Reaching a wanted lattice parameter a in ZnCd2F6 (Immm) by adjusting the pressure

The question for ZnCd2F6 (Immm) is this: at which pressure does its lattice parameter a come to 3.7634 Å, within 0.0070 Å? Calculations with rev-vdW-DF2 in VASP will tell us. In answering this, we are restricted to the settings at which a run can be made, namely 0, 3, 6 and 12 GPa.

At 6 GPa, the first calculation gives a value of 3.7254 Å.

To correct a value that is too low, we use the fact that pressure usually shortens the lattice parameters. It points to 0 GPa as the next setting, for which we find 3.8036 Å.

A straight line through the last two runs reaches the target at about 3.1 GPa. The nearest available setting is 3 GPa, which gives 3.7605 Å.

That falls within the tolerance, so no further runs are needed, and the search is complete after three runs.

For reference, the runs discussed above are gathered in the following table in the order in which they were made.

| pressure (GPa) | a (Å) |
|---|---|
| 6 | 3.7254 |
| 0 | 3.8036 |
| 3 | 3.7605 |